For Ti3CrCN3 (Cm), we look for the strain along [001] under uniaxial stress at which the mean nearest-neighbour distance comes to 2.0594 Å, allowing a deviation of 0.0010 Å. Each run uses r2SCAN in the unnamed code. Calculations are available only at the following settings: -3, -2, -1 and 0 %.

At 0 %, the first result is 2.0782 Å. Physics tells us that stretching a crystal usually moves its atoms apart. With the current value too high, the search moves to −2 %, which gives 2.0663 Å. The linear estimate from the last two runs is about −3.2 %. Taking the nearest setting, −3 %, we find 2.0590 Å. Since this result is within the tolerance of the target, no further run is needed.